Here we search 12 films that contain lutetium for an ionisation energy of 8.7 eV, to within 0.1 eV. Each candidate is calculated in turn with PBE, using Quantum ESPRESSO. For every candidate, earlier calculations provide the band gap, listed below.

| candidate | crystal structure | film | band gap (eV) |
|---|---|---|---|
| Lu2Si2O7(110) | C2/m | 10.6 Å | 4.2 |
| Lu2Sc2SO5(001) | – | 12 Å, S at the surface | 1.7 |
| LuNbO4(001) | P2/c | 5.2 Å | 3.9 |
| Lu2YSc3In3N9(010) | – | 7 Å, Lu at the surface | 1.2 |
| LuTaO4(010) | Pc | 15.3 Å | 3.9 |
| LuF3(11-20) | P-3m1 | 7.7 Å | 6.9 |
| LuInO3(100) | C2/m | 11.7 Å | 2.1 |
| LaLu2YO6(11-20) | – | 8 Å, Y at the surface | 2.6 |
| NaLuO2(001) | I4_1/amd | 7.5 Å | 2.9 |
| LuYV2O8(100) | I-4m2 | 3.6 Å | 3.3 |
| Lu2Sc4Al3N9(10-10) | – | 8 Å, Lu at the surface | 0.5 |
| LaLu2AlO6(11-20) | – | 8 Å, Al at the surface | 3.8 |

For films that contain lutetium, earlier data suggest the band gap and the ionisation energy mostly rise together: a larger band gap usually means a higher ionisation energy. This steers the search.

Candidate one is LuInO3(100), and it gives 6.3 eV. The result is below the target. Moving to a larger band gap, we try Lu2Si2O7(110) (4.2 eV), which gives 6.6 eV. Below target. Next is LuF3(11-20), chosen for its larger band gap (6.9 eV), and it gives 8.7 eV. This crystal meets the target, so the search is done.